For MgZnSe2 (P-4m2), the biaxial strain in the (001) plane that brings the mean nearest-neighbour distance to 2.5197 Å within 0.0007 Å was sought through calculations with WC in SIESTA 5.4.2. No settings other than 0, +0.75, +1.5 and +2.25 % can be used in the calculations.

The first run, at 0 %, gave 2.5101 Å. Because stretching a crystal usually moves its atoms apart, a value that is too low indicates on which side the next setting should lie. Accordingly, +1.5 % was tried, with a result of 2.5197 Å. The value agrees with the target of 2.5197 Å within the tolerance, and the search was therefore stopped after two runs.